### Biaxial strain in the (010) plane as a handle on the volume per atom of InAg5Sn2 (Pmm2)

For InAg5Sn2 (Pmm2), the task is to tune the biaxial strain in the (010) plane until the volume per atom is 20.897 Å³ to within 0.020 Å³. The calculations were done with PBE in VASP. The calculations can only be done at 0, +0.8, +1.6 and +2.4 %. Any answer has to come from that set.

At 0 %, the first calculation comes out at 20.667 Å³. As the value is too low and stretching a crystal usually gives it more volume, the search shifts to +0.8 %. That run gave 20.777 Å³.

The linear estimate from the last two runs is about +1.67 %. I used the nearest available setting, +1.6 %, and got 20.901 Å³. Good enough, as it's inside the tolerance, and the search ends there.